Calculations with r2SCAN in the unnamed code are used to find which of 14 crystals that contain copper has a mean nearest-neighbour distance of 2.37 Å to within 0.03 Å, treating one candidate at a time.

The following table lists the candidates with their previously known mean atomic mass.

\begin{tabular}{lrr}
\hline
candidate & structure & mean atomic mass (u) \\
\hline
CuAgSn & R3m & 97 \\
Al3CoNiCu & Cmcm & 44 \\
K2CuCl4 & P4/mmm & 41 \\
Y2ScCu3O6 & C2/m & 42 \\
Ta4Cu3 & P6/mmm & 131 \\
AlGaCu2O4 & R-3m & 36 \\
GaCu2BSe4 & I-4 & 65 \\
Ta3Cu2 & I4/mmm & 134 \\
FeCuSi4 & R-3m & 39 \\
CuSi2P3 & Imm2 & 35 \\
Cu2GeS3 & Imm2 & 49 \\
Cu5Sn & C2 & 73 \\
AlCu3 & Pm-3n & 54 \\
NiCuPd4Sn2 & Pmmm & 98 \\
\hline
\end{tabular}

The choice of the next candidate is guided by earlier results for crystals that contain copper, in which a higher mean atomic mass is mostly accompanied by a larger mean nearest-neighbour distance. The first candidate is CuAgSn, with a calculated mean nearest-neighbour distance of 2.68 Å. Because the result lies above the target, the choice falls on a crystal with a lower mean atomic mass, namely AlCu3 (54 u). The calculated value is 2.37 Å. This lies within the tolerance, and the crystal is accordingly the one being looked for.